For CoNi3O4 (Cmmm), which strain along [001] under uniaxial stress gives a mean nearest-neighbour distance of 2.0979 Å, within 0.0008 Å? We answer this with calculations in LAMMPS, using rigid-ion Morse. The choice of settings is limited to 0, +1, +2 and +3 %, and no further values can be calculated.

The first run, at +3 %, gives 2.0818 Å. With the first run already at an end of the range and its value too low, there was just one direction left to go. Moving that way to +2 % gave 2.0878 Å.

The last two points, joined by a straight line, reach the target at about +0.3 %. The closest available setting, 0 %, gives 2.0980 Å. This is within the tolerance of the target, and the search is complete.

Below, the runs just described are listed in the order in which they took place.

| strain (%) | mean nearest-neighbour distance (Å) |
|---|---|
| 3 | 2.0818 |
| 2 | 2.0878 |
| 0 | 2.0980 |